### Which thickness of a film with (110) faces brings GaN (zinc blende) to the wanted minimum direct gap?

We look for the thickness of a film with (110) faces at which the minimum direct gap of GaN (zinc blende) reaches 1.671 eV, within 0.007 eV, and answer this with PBE calculations in SIESTA 5.4.2. Before these calculations, PBEsol relaxes all crystal structures. We restrict the search to 6.4, 11.1, 15.9 and 20.7 Å, since the setup allows runs at these settings only.

Our first run uses 15.9 Å and returns 1.659 eV. We are below the target, but one result cannot show the direction. A second run at 11.1 Å gives 1.676 eV. This falls within the tolerance, which completes the search in two runs.